The task is to find the biaxial strain in the (001) plane that brings the density of YMn2O4 (C2/c) to 4.690 g/cm³ within 0.007 g/cm³. I use PBE in VASP for each run. The settings available to me are -1, 0, +1 and +2 %, and nothing in between.

I start at 0 %, which gives 4.740 g/cm³. +2 % is the next setting I try, because the value is too high and stretching a crystal usually lowers its density. It yields 4.668 g/cm³. The straight line through the last two runs crosses the target at about +1.4 %. I therefore calculate at +1 %, the nearest setting, which yields 4.703 g/cm³. No setting meets the tolerance. +1 % and +2 % are neighbours and bracket the target of 4.690 g/cm³, yet both miss it. I take +1 % as the closest, with 4.703 g/cm³, and note that linear interpolation puts the target at about +1.4 %.